We used VASP with PBEsol to work out which biaxial strain in its plane gave SnBiSbTe4 (single layer) an ionisation energy of 4.980 eV, allowing 0.010 eV either way. Only the settings -1, 0, +1 and +2 % are admissible for the calculations.

To begin with we ran at +1 %, and the result was 5.066 eV. That was too high, and from one run we could not tell which way to move, so we ran a second one at −1 %. It gave 4.843 eV. From the last two runs, a linear estimate gave about +0.2 %. We could not run exactly there, so we took 0 % and got 4.978 eV. That fell inside the tolerance, and we were done after three runs.